# Finding the biaxial strain in the (001) plane at which Ge4Se3S (Pm) reaches a given minimum direct gap

We want to find the biaxial strain in the (001) plane that brings the minimum direct gap of Ge4Se3S (Pm) to 0.899 eV, with a tolerance of 0.010 eV, using rev-vdW-DF2 calculations in VASP. In this exercise the calculations can be carried out only at the settings -1, -0.5, 0, +0.5 and +1 %, so the answer must be chosen from among these values.

A first calculation at 0 % yields 0.975 eV. This is too high, and a single run does not tell us which way to go, so we make a second run at +1 %. It gives 1.032 eV. If the last two results are joined by a straight line, the target falls at about −1.33 %. We calculate at −1 %, the available setting nearest to it, and get 0.826 eV. A straight line through the last two runs reaches the target at about −0.29 %. The nearest available setting is −0.5 %, and it gives 0.901 eV. At −0.5 % we obtain 0.901 eV, within the tolerance of the target, and the search is complete after four runs.